The aim is to find which of 8 crystals of three elements has an effective electron mass of 0.5 mₑ, within 0.1 mₑ. The effective electron mass is calculated for one candidate at a time with vdW-DF-C09 in SIESTA. All structures used here had first been relaxed with rev-vdW-DF2. The table below lists the minimum direct gap of every candidate, taken from earlier calculations.

| candidate | minimum direct gap (eV) |
|---|---|
| Sn2SeS (Pmn2_1) | 0.8 |
| Al3B5N8 (Imm2) | 2.4 |
| InBN2 (Amm2) | 1.7 |
| SnBi4Te7 (P-3m1) | 0.4 |
| Ga2PCl (P-6m2) | 0.8 |
| Ge2TeSe (Pmc2_1) | 0.4 |
| WMoO6 (Pmc2_1) | 2.2 |
| Sc2Ge2Te5 (P-3m1) | 0.7 |

For crystals of three elements, earlier results show that a larger minimum direct gap mostly goes with a larger effective electron mass, and the choice of candidates followed this trend.

WMoO6 is calculated first, with a result of 0.8 mₑ. Because this is too high, we move to a smaller minimum direct gap and calculate Sn2SeS, whose minimum direct gap is 0.8 eV. This gives 0.2 mₑ. The last two results give a linear estimate of about 1.5 eV for the minimum direct gap. Among the candidates left, InBN2 is closest with 1.7 eV, and its result is 0.5 mₑ. This crystal meets the target within the tolerance, which ended the search after three runs.